**Finding the biaxial strain in the (001) plane that gives TaAlO4 (C2/m) the wanted volume per atom**

Goal: find the biaxial strain in the (001) plane at which the volume per atom of TaAlO4 (C2/m) is 11.85 Å³, give or take 0.03 Å³. The calculations are done with PBE in VASP 6.6.1. Only a fixed set of settings is available for runs, namely -1.5, -0.75, 0, +0.75 and +1.5 %.

We start at 0 % and get 12.09 Å³. The value so far is too high. Since stretching a crystal usually gives it more volume, the next setting to try is −1.5 %, and it gives 11.84 Å³. With that, the result is inside the tolerance and no further runs are needed. For reference, interpolation between the runs gives about −1.440 % for exactly 11.85 Å³.